**The lattice parameter a of YScAl2O6 (P-3m1) as a function of the pressure**

A search was made for the pressure at which the lattice parameter a of YScAl2O6 (P-3m1) equals 3.30 Å to within 0.01 Å, using PBE as implemented in Quantum ESPRESSO. Calculations are available only at 0, 2.5, 5 and 10 GPa, so the search is confined to these settings.

Starting at 0 GPa, the calculation gives 3.36 Å. Because pressure usually shortens the lattice parameters, a result that is too high points to the side of the range where 5 GPa lies, and the run at that setting gave 3.33 Å. The straight line connecting the two latest results crosses the target at about 10.0 GPa, and the nearest available choice, 10 GPa, gives 3.30 Å. That result falls within the tolerance, which brought the search to an end.